# Finding the thickness of a film with (001) faces at which YP (rock salt) reaches a target work function

The aim is to find the thickness of a film with (001) faces at which YP (rock salt) has a work function of 4.491 eV, to within 0.020 eV. I use rev-vdW-DF2 in CP2K. Structures had been relaxed with PBEsol prior to these runs. Available settings: 8.4, 11.2, 14 and 16.8 Å. Calculations at other settings are not possible.

At 8.4 Å, the result is 4.091 eV. My first run used the setting at one end of the range, and its result came out too low. That leaves only settings on one side, so I ran 11.2 Å next, which gives 4.346 eV. Right direction, but too short a step. I continue to 16.8 Å and get 4.479 eV. The value is close enough to 4.491 eV, so I end the search after three runs.